Which of 11 crystals of space group Pm has a formation energy of -0.6752 eV/atom, within 0.1000 eV/atom? The formation energy is calculated with PBEsol in Quantum ESPRESSO, one candidate at a time. From earlier calculations, the mean nearest-neighbour distance of every candidate is already known.

```
candidate     mean nearest-neighbour distance (Å)
In2AgAu2Pd5                                2.7403
ZrHfNi2Si4                                 2.4398
MgCdHg2Te4                                 2.8046
CoNi6PtSi8                                 2.2792
NiPd3Si3Ge                                 2.3853
Al2GaInN4                                  1.9265
MgZnCd2As2I2                               2.5688
Sc3Al3GaBN8                                1.8449
Zr2SiGeO8                                  1.9016
HfWO5                                      1.8943
LaScAlBiO6                                 1.9986
```

Earlier results for crystals of space group Pm show that those with a larger mean nearest-neighbour distance mostly have a higher formation energy, and this guides the choice.

The first candidate is NiPd3Si3Ge, and its formation energy comes out as -0.5503 eV/atom. That lies above the target. Choosing a smaller mean nearest-neighbour distance leads to CoNi6PtSi8, at 2.2792 Å, which gives -0.6007 eV/atom. It is therefore the crystal that was sought, and no further candidates need checking.